### Finding the strain along [11-20] under uniaxial stress that gives MgCo6Ge6 (P6/mmm) the density I want

Which strain along [11-20] under uniaxial stress brings the density of MgCo6Ge6 (P6/mmm) to 8.14 g/cm³, within 0.01 g/cm³, can be answered with r2SCAN calculations in VASP, and that is what was done here. Runs are only possible at 0, +1.2, +2.4 and +3.6 %, so the answer has to come from one of those settings.

A first calculation at +3.6 % comes out at 7.97 g/cm³. Because stretching a crystal usually lowers its density, a result that is too low points toward +2.4 %. Running that setting gives 8.03 g/cm³. From a straight line through the last two runs, the target should be met at around +0.2 %. The closest setting is 0 %, and it gives 8.14 g/cm³. That falls within the tolerance, so no further runs are needed.